This search looks for the biaxial strain in its plane that gives YCl (single layer) a mean nearest-neighbour distance of 2.772 Å, allowing 0.001 Å. All runs are done in GPAW 26.7.0 with rSCAN. Only the settings -1.2, 0, +1.2 and +2.4 % are accessible to the calculations.

Run 1 is made at 0 %. Result: 2.763 Å. So far the result is too low. It is known that stretching a crystal usually moves its atoms apart. The next setting is therefore +1.2 %, and it yields 2.767 Å. A straight line through the two latest results gives about +2.7 %. The nearest setting that can be used is +2.4 %. It gives 2.772 Å. With this result inside the tolerance of the target, the search is complete.